The question here is at which biaxial strain in the (0001) plane the mean nearest-neighbour distance of CsLuS2 (P6_3/mmc) comes to 2.807 Å, to within 0.003 Å. Calculations with PET-OMAD-S+D3(BJ) in UPET are used to find it. We are restricted here to a fixed set of settings, namely -3, -1.5, 0, +1.5 and +3 %.

We start with 0 % and obtain 2.838 Å. The result is too high. Physics helps with the next choice here: stretching a crystal usually moves its atoms apart. Following this, we move to -1.5 %, which gives 2.822 Å. A linear estimate from the last two runs points to about -2.9 %. The nearest setting we can use is -3 %, and it gives 2.806 Å. That lies close enough to the target of 2.807 Å, and the search is complete after three runs.

Let us collect the runs from this section in one table, keeping the order in which they were done.

```
strain (%)  mean nearest-neighbour distance (Å)
0                                         2.838
-1.5                                      2.822
-3                                        2.806
```